Which of these 15 crystals that contain nickel has an elastic constant C44 of 104 GPa, give or take 3 GPa? We go through them one by one, computing the elastic constant C44 with PET-OMat-S in UPET 0.3.1. From earlier calculations we already know the volume per atom of each candidate, which is listed here:

```
candidate              volume per atom (Å³)
CoNiCu2 (P4mm)                       11.296
AlCo4Ni2Pt (R-3m)                    11.797
NiAgRh2 (I4/mmm)                     14.212
InNi4 (P-6m2)                        13.121
Fe4Ni3Pt (P4/mmm)                    11.917
Ga4NiIr3 (Im-3m)                     13.979
CoNi2Cu2 (I4/mmm)                    11.193
Al3Ni2Cu3 (P4mm)                     12.587
Mg4GaNi5 (P4/m)                      13.669
FeNiSb (half-Heusler)                16.839
Co2NiRu (P3m1)                       11.746
MnGaNiPt (F-43m)                     13.716
TiAlNiRu (P4mm)                      13.554
Co3NiSn4 (R3)                        15.911
TaAlNiRu (P4mm)                      14.227
```

So, going by earlier results for crystals that contain nickel, a larger volume per atom mostly means a lower elastic constant C44, and that is how the candidate is chosen.

Beginning with Mg4GaNi5, we get an elastic constant C44 of 75 GPa. The value is too low. The next choice is therefore Co2NiRu, which has a smaller volume per atom of 11.746 Å³, and its result is 88 GPa. Since that is too low, CoNi2Cu2, with a smaller volume per atom of 11.193 Å³, is next. Result: 106 GPa. With that result, close to 104 GPa, this crystal is the one the search was looking for.